At what biaxial strain in the (11-20) plane does the density of MnTe (NiAs type) come to 6.92 g/cm³, within 0.01 g/cm³? I answered this with LDA calculations in CP2K. For this part of the report, the only settings that could be modelled were 0, +0.5, +1 and +1.5 %.

Starting at 0 % gives a value of 7.05 g/cm³. It is known that stretching a crystal usually lowers its density. As the result up to this point was too high, this pointed towards +1 %, which gave 6.96 g/cm³. The last two runs, joined by a straight line, point to about +1.44 %. At +1.5 %, the closest setting to that, the value is 6.92 g/cm³. As this falls within the tolerance, no further runs were needed.